In this protocol the pressure is varied until the minimum direct gap of Ga2SeS (P-6m2), calculated with LDA in SIESTA, matches 1.13 eV within 0.01 eV. Only the settings 0, 1, 2 and 3 GPa are admissible in the runs, which means that the search proceeds over these values alone.

The search opens with a run at 0 GPa, which gives 1.05 eV. With the first run placed at the outermost setting and its result below the target, every remaining candidate lies on one side. The next step is 1 GPa, and it gives 1.07 eV. The last step went in the right direction but not far enough, so we continue further to 2 GPa, which gives 1.13 eV. The result therefore agrees with the target of 1.13 eV within the tolerance, and no further runs are needed.

For reference, all runs are summarized below in the order in which they were made.

```
pressure (GPa)	minimum direct gap (eV)
0	1.05
1	1.07
2	1.13
```